The task was to find the pressure that brought the lattice parameter a of ZnHgSe2 (P3m1) to 4.06 Å, within 0.01 Å. Calculations were done with Stillinger-Weber in LAMMPS. The search was limited to the settings for which runs were possible, namely 0, 1.5, 3 and 4.5 GPa.

At 1.5 GPa, the first result was 4.11 Å.

Because pressure usually shortens the lattice parameters, and the value so far was too high, we moved to 4.5 GPa. It gave 4.06 Å. That result lay close enough to the target of 4.06 Å, so no further runs were made.